Target: a band gap of 0.636 eV, within 0.060 eV. Candidates: 13 crystals of space group C2 that contain selenium. Each is calculated with LDA in GPAW 26.7.0, one at a time. Before these calculations, all structures had been relaxed with PBEsol. For each candidate, the mean atomic mass is known in advance. The values are:

```
candidate       mean atomic mass (u)
AlGaAg2Te2Se2                  90.70
AlGa3Ag4Te4Se4                 93.37
AlGaIn2Te2Se2                  92.44
GeSnSe2S2                      68.90
Nb2ZnCdSe7                     83.31
MgHgSnSe2S2                    80.81
ZnHgSnSe2S2                    86.68
Li2Ga2TeSe3                    64.73
Al2Ag2SeS3                     55.61
PtSn3Se2S6                     75.13
Al3GaTe2Se2                    70.48
Zn6Te4SeS                      84.48
Sc2Cu2SeS3                     49.02
```

Earlier data on crystals of space group C2 that contain selenium show a trend. A higher mean atomic mass mostly comes with a smaller band gap.

A first calculation on Zn6Te4SeS gives 0.986 eV. The result exceeds the target. We move to AlGaIn2Te2Se2, with a higher mean atomic mass of 92.44 u, and get 0.000 eV. The linear estimate for the mean atomic mass is about 87.31 u. ZnHgSnSe2S2 comes closest among the remaining candidates, at 86.68 u. Result: 0.737 eV. Linear estimate: a mean atomic mass of about 87.47 u. Nearest candidate left: AlGaAg2Te2Se2, with 90.70 u. Result: 0.494 eV. Result: none found. The search rule and the data collected place the mean atomic mass of the wanted crystal between 86.68 u and 90.70 u. Every candidate not yet tried lies outside this range. The closest value was ZnHgSnSe2S2's, at 0.737 eV.